This example searches 10 crystals of space group Cmcm for a volume per atom of 14.22 Å³, within 0.80 Å³. Using Quantum ESPRESSO 7.5 with PBE+D3(BJ), we calculate the candidates one by one.

The table below gives the known mean atomic mass of each candidate.

```
candidate  mean atomic mass (u)
SrSi                      57.85
CuO2                      31.85
LiBiSCl2                  63.78
CuBiSCl2                  75.10
CaSi                      34.08
LaTe3                    130.43
AgO2                      46.62
BaSi                      82.71
NaGaBr4                   68.72
AgBiSCl2                  83.96
```

Earlier results for crystals of space group Cmcm show that those with a higher mean atomic mass mostly have a larger volume per atom, and this guides the choice of candidates.

The search starts with CuO2, which gives 9.67 Å³. That is too low, so the next candidate should have a higher mean atomic mass: AgO2, at 46.62 u. It gives 12.00 Å³. Joining the last two results with a straight line points to a mean atomic mass near 60.69 u. The closest remaining candidate is SrSi, at 57.85 u, which yields 26.64 Å³. After three runs, it is worth taking stock. The rule behind the search, together with the values computed so far, places the wanted mean atomic mass between 46.62 u and 57.85 u. None of the candidates left to try has a value in that interval, so the search stops at this point. Of the crystals computed, AgO2 came closest, at 12.00 Å³.